We look for a crystal with a surface energy of 3.076 J/m² within 0.040 J/m² among 12 films that contain molybdenum. Each candidate gets its own LDA calculation in VASP 6.6.1. We start from the mean nearest-neighbour distance of the candidates, which earlier calculations provide and the following table shows.

\begin{tabular}{lrrr}
\hline
candidate & crystal structure & film & mean nearest-neighbour distance (Å) \\
\hline
TiMoN2(10-10) & P-3m1 & 4.9 Å & 2.021 \\
MoN(10-10) & NiAs type & 10.0 Å & 2.102 \\
W2MoSi5Ge(010) & Fmm2 & 13.6 Å & 2.533 \\
NbWMo(010) & Fmm2 & 4.5 Å & 2.581 \\
ZrMo2N3(10-10) & P6\_322 & 13.0 Å & 2.125 \\
MoP(11-20) & WC type & 6.4 Å & 2.384 \\
ZrMoCN(11-20) & P3m1 & 7.5 Å & 2.088 \\
W2Mo(10-10) & P-3m1 & 15.4 Å & 2.626 \\
Ti3MoN2(100) & Imm2 & 4.1 Å & 2.018 \\
Li3AlMo2O6(100) & C2/m & 4.5 Å & 1.880 \\
TiMoSi2(010) & P2\_1/m & 7.9 Å & 2.446 \\
WMoSi4(100) & C2/m & 15.6 Å & 2.549 \\
\hline
\end{tabular}

Earlier results for films that contain molybdenum show that those with a larger mean nearest-neighbour distance mostly have a higher surface energy. We use this to guide the choice.

The search begins with WMoSi4(100) and obtains 2.759 J/m². The value lies below the target, so the next candidate has a larger mean nearest-neighbour distance: W2Mo(10-10) at 2.626 Å, giving 3.734 J/m². Fitting a straight line to the last two results places the target at a mean nearest-neighbour distance of about 2.574 Å. NbWMo(010), at 2.581 Å, is the closest of those left, and its result is 3.083 J/m². With this the target 3.076 J/m² is reached, and this crystal is our answer. The search uses three runs.